# Locating a specified minimum direct gap among crystals of space group P2_1/m

The task is to find which of 8 crystals of space group P2_1/m has a minimum direct gap of 1.69 eV, within 0.04 eV. The minimum direct gap is calculated for one candidate at a time with AM05 in SIESTA. A prior relaxation with PBEsol provided the crystal structures for these calculations. Each candidate's mean atomic mass is available in advance and appears in the table below.

```
candidate,mean atomic mass (u)
GeSn2N4,52.30
InBiS3,84.00
MgSnO2,43.75
Hf2GeN4,69.38
AlBiS3,66.43
GaBiS3,74.98
Si2GeN4,26.40
TaVO5,44.56
```

Earlier results for crystals of space group P2_1/m show that those with a higher mean atomic mass mostly have a smaller minimum direct gap. The search uses this to choose the next candidate.

1. The first candidate is GeSn2N4, with a minimum direct gap of 0.60 eV.
2. The result lies below the target. Next is Si2GeN4, whose mean atomic mass of 26.40 u is lower, and the calculation gives 3.85 eV.
3. The linear estimate from the last two results is a mean atomic mass of about 43.61 u. The closest remaining candidate is MgSnO2, with 43.75 u. It gives 2.32 eV.
4. The last two results define a straight line that meets the target at a mean atomic mass of about 50.89 u. The nearest remaining candidate, TaVO5 at 44.56 u, yields 1.69 eV.

The value meets the target 1.69 eV within the tolerance, so this crystal is the result of the search.